Among 15 crystals that contain tellurium, we seek one with a mean nearest-neighbour distance of 1.9135 Å within 0.0400 Å. The calculations use SevenNet-l3i5 as implemented in SevenNet, one candidate at a time. The table below lists the known mean atomic mass of each candidate.

```
candidate,structure,mean atomic mass (u)
NbTeF2,P4/mmm,65
Sn2Te5,C2/m,125
Sc6NiTe2,P-62m,65
MgCd2Hg3Te6,P3m1,135
Na4MnTe2Cl2,I4/mmm,53
MnCdTe2,I-42d,106
Bi2TeO2,I4/mmm,116
GaBiTeO6,P312,56
Sc2CdTe4,I-4,102
Zn2TeS,Cm,73
GeSnTe2,P2/m,112
Ag2Sb2Te3Se,I4/mmm,115
La2TeSO2,C2/m,78
Cd4PbTe5,C2/m,129
MoTe2O9,Cmmm,41
```

Earlier results for crystals that contain tellurium show that a higher mean atomic mass mostly goes with a larger mean nearest-neighbour distance. This trend guides the choice of candidates.

We compute La2TeSO2 first and obtain 2.4271 Å. The result is too high. We therefore pick a crystal with a lower mean atomic mass: MoTe2O9, at 41 u. It gives 1.9274 Å. This lies within the tolerance, so this crystal is the one looked for.